# Searching for a wanted Debye temperature across crystals that contain tantalum

Which of these 11 crystals that contain tantalum has a Debye temperature of 337 K, to within 20 K? To find out, we calculate the Debye temperature for one candidate at a time, using PBEsol in the unnamed code.

The following table gives one value per candidate: its mean nearest-neighbour distance, as found in earlier calculations.

| candidate | structure | mean nearest-neighbour distance (Å) |
|---|---|---|
| Ta2NbVC2 | P3m1 | 2.130 |
| Ti6Ta | I4/mmm | 2.787 |
| TaMo3N4 | P-6m2 | 2.162 |
| TaMo2 | CdI2 type | 2.734 |
| LaTaO4 | P2_1 | 2.057 |
| TaW2CN2 | Cm | 2.175 |
| TaNbW2 | Cmm2 | 2.728 |
| K2TaSbO6 | Fm-3m | 2.149 |
| TaRuGe | P-6m2 | 2.584 |
| TiTaNb2C4 | P2/m | 2.195 |
| LiTaO2 | P6_3/mmc | 2.109 |

Among crystals that contain tantalum, a larger mean nearest-neighbour distance mostly goes together with a lower Debye temperature, as earlier results show. This gives us a useful hint for choosing the next candidate. We start with LiTaO2, whose Debye temperature comes out as 535 K. The result is above the target. Moving to a larger mean nearest-neighbour distance leads to TaRuGe, whose mean nearest-neighbour distance is 2.584 Å. The calculation gives 364 K. A linear estimate from the last two results suggests a mean nearest-neighbour distance of about 2.659 Å. Among the crystals still left, TaNbW2 is nearest, at 2.728 Å. Its result is 316 K. Here the search stops without a result. If we follow the rule that guided it and look at the values gathered so far, the mean nearest-neighbour distance we are after should be between 2.584 Å and 2.728 Å. No untried candidate sits inside those bounds. Of all the crystals we computed in three runs, TaNbW2 came closest, with a value of 316 K.